### Setting the mean nearest-neighbour distance of CoNiSi4 (C2/m) by varying the biaxial strain in the (001) plane

At which biaxial strain in the (001) plane does the mean nearest-neighbour distance of CoNiSi4 (C2/m) reach 2.306 Å, within 0.001 Å? Runs with SevenNet-l3i5 in SevenNet 0.13.0 answer this. Runs are restricted to -2.4, -1.6, -0.8 and 0 %, and the search is confined to these settings.

Starting at 0 %, the result is 2.312 Å. It is known that stretching a crystal usually moves its atoms apart. Because the current value is too high, the next run used -1.6 % and obtained 2.306 Å. This is within the tolerance. The search is complete after two runs.